Using PET-OMat-S in UPET 0.3.1, we compute the shear modulus of 11 crystals that contain indium one by one until a candidate reaches 110.93 GPa within 4.00 GPa. Earlier calculations provide the formation energy of each candidate, listed in the following table.

| candidate | formation energy (eV/atom) |
|---|---|
| Al3GaIn4As8 (I-4m2) | -0.3226 |
| InSb (Immm) | -0.0024 |
| Sc2InN3 (P-3m1) | -1.2013 |
| Y2Sc3InN6 (C2/m) | -1.4964 |
| InNi2Sb (Pmma) | -0.1868 |
| Mg4In8SbAs3 (Cm) | -0.1113 |
| In4CuAuSn4 (C2) | -0.0645 |
| Zr4AlInC2 (P-6m2) | -0.7229 |
| AlGaIn2Sb4 (P3m1) | -0.1065 |
| Al5Ga2InAs2P6 (P1) | -0.4842 |
| YSc4InN6 (Cm) | -1.5271 |

The choice of candidates follows a trend seen in earlier results for crystals that contain indium. In these, a higher formation energy usually comes with a lower shear modulus.

We start with In4CuAuSn4 and obtain a shear modulus of 13.10 GPa. This is too low, so we turn to a crystal with a lower formation energy: Y2Sc3InN6, with a formation energy of -1.4964 eV/atom, gives 114.15 GPa. The crystal thus meets the target of 110.93 GPa, and no further candidate is needed.